**Picking a crystal from the crystals that contain hafnium by its minimum direct gap**

I am searching 10 crystals that contain hafnium for a minimum direct gap of 7.396 eV, within 0.200 eV, calculating one candidate at a time with GLLB-SC in GPAW. All geometries come from an earlier relaxation with PBE. I list the known mean atomic mass of every candidate here:

\begin{tabular}{lr}
\hline
candidate & mean atomic mass (u) \\
\hline
HfPbO3 (P4mm) & 86.7 \\
ZrHfS4 (P-4m2) & 66.3 \\
Hf3Ge3N8 (R3) & 61.8 \\
Zr2HfSiO8 (I-4) & 43.1 \\
Ba2HfTiO6 (P4mm) & 59.7 \\
HfSi3O8 (P3) & 32.6 \\
ZrHfSi2O8 (I-4) & 37.8 \\
Sr2HfTiO6 (P4/mmm) & 49.8 \\
HfTiPb2S6 (Pmm2) & 83.3 \\
KSrHfBiO6 (F-43m) & 61.0 \\
\hline
\end{tabular}

I go by a trend among crystals that contain hafnium: a higher mean atomic mass usually comes with a smaller minimum direct gap.

For ZrHfSi2O8, the first candidate, the result is 7.640 eV. To bring the value down I chose Zr2HfSiO8, whose mean atomic mass of 43.1 u is higher. Its result is 7.266 eV. This is within tolerance, so the search ends here after two runs.